Which of the crystals that contain tin has the wanted band gap

The band gap is to be 2.7 eV, within 0.1 eV, for one of 12 crystals that contain tin. Candidates are calculated singly with r2SCAN, using VASP. Before these calculations, the structures were relaxed with LDA. The candidates are listed below with their mean atomic mass, which is known beforehand.

```
candidate,structure,mean atomic mass (u)
Ge3Sn,P-6m2,84.15
Au3Sn,P-6m2,177.41
Ge3SnO8,C2/m,38.72
MgSn2O5,Cmcm,42.71
SnSiO4,Cmmm,35.13
Hf4TiSi2SnO16,P-4m2,49.70
Ba3Sn2As4,P2_1/c,105.46
Be2SiSnN4,I-4,27.61
SrCaTi4Sn2O12,I4/mmm,37.43
Ru2SnPbO6,P4/mmm,62.40
Pd4Ge2SnPb,Cc,112.11
ZrSnPb2O6,Pmm2,72.03
```

Earlier results suggest that, for crystals that contain tin, a higher mean atomic mass usually comes with a smaller band gap, so we choose accordingly.

First, SnSiO4: 3.2 eV.

Since the value exceeds the target, we choose a higher mean atomic mass: Hf4TiSi2SnO16 (49.70 u), which gives 4.5 eV.

The result for Hf4TiSi2SnO16 moved away from the target, against the rule of thumb, so the mean atomic mass is not all that counts. The search continues. Since the value exceeds the target, we choose a higher mean atomic mass: Pd4Ge2SnPb (112.11 u), which gives 0.0 eV.

A linear estimate from the last two results gives a mean atomic mass of roughly 74.66 u. The closest remaining candidate is ZrSnPb2O6, at 72.03 u, which gives 2.8 eV.

This is the crystal we were looking for, so the search ends here.